We look for a crystal with a surface energy of 2.6 J/m², within 0.1 J/m². There are 13 films that contain chromium to choose from. Each candidate is calculated on its own, with SevenNet-l3i5 in SevenNet 0.13.0. Earlier calculations provide one more number per candidate, the mean nearest-neighbour distance. See the table.

| candidate | crystal structure | film | mean nearest-neighbour distance (Å) |
|---|---|---|---|
| CrWSi4(100) | C2/m | 3.8 Å | 2.530 |
| CrCuS2(11-20) | R3m | 3.5 Å | 2.258 |
| NaCrS2(11-20) | R-3m | 3.5 Å | 2.409 |
| CrWN2(110) | I4mm | 3.9 Å | 1.916 |
| Sr2CrO4(001) | I4/mmm | 18.8 Å | 2.123 |
| CrSb(11-20) | NiAs type | 4.0 Å | 2.684 |
| CrNi3(11-20) | P-6m2 | 6.2 Å | 2.439 |
| Cr3Te2Se(11-20) | P-6m2 | 7.6 Å | 2.674 |
| CrP(11-20) | NiAs type | 6.0 Å | 2.261 |
| Nb2CrCN2(001) | Immm | 18.4 Å | 2.079 |
| Cr2AlAs(100) | P2_1 | 9.3 Å | 2.380 |
| NbCr2WN2(100) | P4/nmm | 6.0 Å | 1.983 |
| CrTe(001) | rock salt | 17.2 Å | 2.751 |

Which candidate comes next? For films that contain chromium, earlier results help. A larger mean nearest-neighbour distance there mostly means a lower surface energy.

The first candidate is CrTe(001). The calculation gives 0.3 J/m². This falls short. We try NbCr2WN2(100), with a smaller mean nearest-neighbour distance of 1.983 Å. It gives 2.5 J/m². This matches the target of 2.6 J/m². The search ends here.